We search 15 crystals of space group R3m for a minimum optical phonon frequency of 67 cm⁻¹, within 5 cm⁻¹, calculating one candidate at a time with PET-OMAD-S in UPET. The following table gives each candidate with its volume per atom, taken from earlier calculations.

| candidate | volume per atom (Å³) |
|---|---|
| MoSiC2 | 11.429 |
| AlIn4Sb4As | 32.165 |
| Al5B2P7 | 17.858 |
| GaBAs2 | 17.962 |
| HgPbTeSe | 36.917 |
| ZrNbC | 15.255 |
| InBAsP | 17.905 |
| Ga2In3Sb3As2 | 29.771 |
| Ta3GeSnC3 | 15.983 |
| Zn4Te3Se | 26.576 |
| BiAs | 27.403 |
| SiSn2Pb5 | 36.722 |
| AlBSb2 | 23.144 |
| Ti2TaNbN4 | 9.902 |
| AlIn4As5 | 27.149 |

The choice is guided by earlier results for crystals of space group R3m, in which a larger volume per atom mostly coincides with a lower minimum optical phonon frequency.

Starting with AlIn4As5, the result is 31 cm⁻¹.

Below the target, the search moves to a smaller volume per atom and takes AlBSb2 (23.144 Å³). This gives 69 cm⁻¹.

This result lies within the tolerance, so this crystal is the one looked for.